The question is at which biaxial strain in the (001) plane the density of AuCl (I4_1/amd) reaches 7.921 g/cm³, within 0.030 g/cm³. This can be answered with calculations using PBEsol in VASP 6.6.1. Runs can be set up at -1.5, 0, +1.5 and +3 %, but not at any setting other than these.

The first run, at 0 %, gives 7.837 g/cm³.

The value so far is too low. Since stretching a crystal usually lowers its density, the next setting to try is -1.5 %, which gives 7.983 g/cm³.

No setting hits the target. The target of 7.921 g/cm³ lies between the results for -1.5 % and 0 %, which are neighbouring settings, but neither result is within tolerance. The closest is -1.5 %, with 7.983 g/cm³. A straight line between the two results reaches the target at about -0.9 %.